### Searching crystals that contain germanium for a target maximum zone-centre phonon frequency without LO shift

The goal is a maximum zone-centre phonon frequency without LO shift of 729.5 cm⁻¹, within 10.0 cm⁻¹, among 11 crystals that contain germanium. We calculate candidates one by one with PET-OMat-S in UPET.

We start from the mean nearest-neighbour distance of each candidate, which earlier calculations provide. These values appear in the table below.

| candidate | structure | mean nearest-neighbour distance (Å) |
|---|---|---|
| PtRuSiGe | Pm | 2.4446 |
| CeFeCoGe2 | I-4m2 | 2.5075 |
| Si3Ge2SnC2 | Amm2 | 2.0931 |
| Co2Ni2Si7Ge | Fmm2 | 2.3192 |
| HfNbSiGe | Pmmm | 2.6574 |
| CoNiPd2Ge2 | P-6m2 | 2.4946 |
| TiTaVGe3 | Imm2 | 2.5477 |
| Ge2Pb3Te5 | R-3m | 3.1300 |
| WMoSi3Ge | Amm2 | 2.6243 |
| Si3Ge8C | Pm | 2.2940 |
| Os6GeAs | R-3m | 2.5484 |

We choose candidates using a trend from earlier results for crystals that contain germanium: where the mean nearest-neighbour distance is larger, the maximum zone-centre phonon frequency without LO shift is mostly lower. First comes HfNbSiGe, with a result of 332.7 cm⁻¹. The result is too low. Next comes Si3Ge2SnC2, whose mean nearest-neighbour distance is smaller at 2.0931 Å, and it yields 728.5 cm⁻¹. That makes this crystal the one we want, and we stop here.